## Finding the biaxial strain in the (001) plane that gives Ta2O5 (C2/c) its wanted volume per atom

For Ta2O5 (C2/c), we search for the biaxial strain in the (001) plane that brings the volume per atom to 12.28 Å³, within 0.02 Å³. Each run uses MACE-MPA-0+D3(BJ) in MACE. The available runs use 0, +0.5, +1 and +1.5 %, and nothing lies in between.

A first run at 0 % returns 12.08 Å³. So far the value is too low. We know that stretching a crystal usually gives it more volume. This points to +0.5 % as the next setting, and it yields 12.16 Å³. Still not far enough, so the search moves further to +1 %, which gives 12.23 Å³. From a straight line through the last two points, the target lies at about +1.36 %. The nearest setting, +1.5 %, gives 12.31 Å³. The target of 12.28 Å³ lies between the results for +1 % and +1.5 %, two neighbouring settings, but neither result falls within the tolerance. The closest is +1.5 %, with 12.31 Å³. A straight line between the two results reaches the target at about +1.31 %.